To find the biaxial strain in the (001) plane that gives CaHfNi2C2 (P-4m2) a mean nearest-neighbour distance of 1.972 Å within 0.002 Å, I ran a series of LDA calculations with VASP 6.6.1. I could run the calculations only at the following settings: -3, -2, -1 and 0 %.

The first run, at 0 %, gave 1.985 Å.
It is known that stretching a crystal usually moves its atoms apart. Because the current value was too high, this pointed to −1 % as the next setting, and the run there gave 1.971 Å.
This falls within the tolerance, and the search was complete.